Selecting from crystals that contain boron by transverse speed of sound

Among 13 crystals that contain boron, a crystal with a transverse speed of sound of 1.56 km/s, within 0.10 km/s, is sought. The candidates are calculated individually with PET-OMat-S in UPET 0.3.1.

For each candidate, the volume per atom has already been calculated. These values are as follows.

```
candidate   structure  volume per atom (Å³)
TiCrB           P-62m                11.042
InBN2           P-4m2                10.202
YPt4B          P6/mmm                16.383
InAg2BSe4         I-4                24.148
Fe2CoNiB4          Pm                 7.887
Fe2CoNiB2        Fmm2                 8.841
B8BiSb3As4      I-4m2                16.436
InBSb2            R3m                25.963
TiB          I4_1/amd                10.621
Cu2B2Te3S          C2                19.742
Ga2B2Sb3P        Fmm2                21.522
VFe7B4           Cmm2                 9.149
BSb          wurtzite                18.350
```

Previous calculations on crystals that contain boron show that a lower transverse speed of sound is mostly found together with a larger volume per atom. The next candidate is chosen with this in mind.

For the first candidate, B8BiSb3As4, the transverse speed of sound comes out as 3.81 km/s. The last value being too high, InAg2BSe4 follows, with a larger volume per atom of 24.148 Å³. It returns 1.76 km/s. From the last two results, a straight line indicates a volume per atom of roughly 24.900 Å³. InBSb2, whose volume per atom of 25.963 Å³ is nearest among those left, gives 1.63 km/s. This crystal therefore meets the requirement, and the search concludes after three runs.